This search runs through 9 films that contain phosphorus, one calculation at a time, until one has an ionisation energy of 5.618 eV, within 0.020 eV. All calculations use HSE06 in VASP. These calculations start from structures that had already been relaxed, using PBE rather than the method applied here. For each of the candidates, the band gap is known from previous calculations:

| candidate | crystal structure | film | band gap (eV) |
|---|---|---|---|
| GaIn2As2P(11-20) | P3m1 | 4.2 Å | 2.31 |
| AlIn4As2P3(11-20) | R3m | 8.4 Å | 1.89 |
| K4BeAsP(11-20) | R3m | 5.7 Å | 0.93 |
| Al4SbAsP2(11-20) | R3m | 10.1 Å | 1.04 |
| In4SbAsP2(11-20) | – | 9 Å, As at the surface | 1.40 |
| AlB2AsP2(11-20) | P3m1 | 7.0 Å | 1.51 |
| Ga2In2AsPN2(11-20) | – | 8 Å, P at the surface | 1.19 |
| Al2PN(11-20) | P3m1 | 10.5 Å | 1.81 |
| Al2InAs2P(100) | Imm2 | 8.2 Å | 1.93 |

Previous results for films that contain phosphorus point to a pattern. Those with a larger band gap tend to have a higher ionisation energy, and this pattern steers the search.

1. We start with Al2InAs2P(100). Its ionisation energy is 5.760 eV.
2. The last result lies above the target, which calls for a smaller band gap. The candidate AlIn4As2P3(11-20), at 1.89 eV, yields 5.618 eV.

The value now falls within the accepted range around the target, so this is the crystal the search was after.